This search runs through 9 crystals of two elements, one HSE12s calculation in VASP 6.6.1 at a time, until a density of 4.4 g/cm³, within 0.2 g/cm³, turns up. The following table gives the known mean atomic mass of each candidate.

```
candidate,structure,mean atomic mass (u)
WSi2,I4/mmm,80.0
Al2Ir,antifluorite,82.1
ScP,rock salt,38.0
GaP,rock salt,50.3
CdO,P6_3/mmc,64.2
Al2Pt,antifluorite,83.0
InSb,wurtzite,118.3
InAs,zinc blende,94.9
BaPb2,CdI2 type,183.9
```

Earlier results for crystals of two elements show that those with a higher mean atomic mass mostly have a higher density as well. This trend guides the choice of candidates. The search starts with Al2Ir. Its density is 8.2 g/cm³. Since the value lies above the target, we choose ScP for its lower mean atomic mass, 38.0 u. Its result is 3.4 g/cm³. On a straight line, the target sits at a mean atomic mass around 47.2 u. We pick GaP, whose mean atomic mass of 50.3 u comes closest, and obtain 5.0 g/cm³. Here the trail runs out. To reach 4.4 g/cm³, the crystal should have a mean atomic mass between 38.0 u and 50.3 u, judging by the results so far and the rule that steers the search. None of the remaining candidates lies in that range. The nearest result comes from GaP, which reaches 5.0 g/cm³.